This section determines which pressure brings the lattice parameter c of AlAuTeSe (P4mm) to 11.242 Å within 0.040 Å, using MACE-MPA-0 in MACE. Calculations are available only at 0, 2, 4 and 8 GPa.

The search starts at 0 GPa, where the result is 11.961 Å. So far the value is too high. It is known that pressure usually shortens the lattice parameters. The next run accordingly used 4 GPa and obtained 11.453 Å. The direction was right, but the step fell short, so the search proceeds to 8 GPa. The result is 11.223 Å. This lies within the tolerance, and the search ends after three runs. By interpolation between the runs, the setting for exactly 11.242 Å is about 7.67 GPa.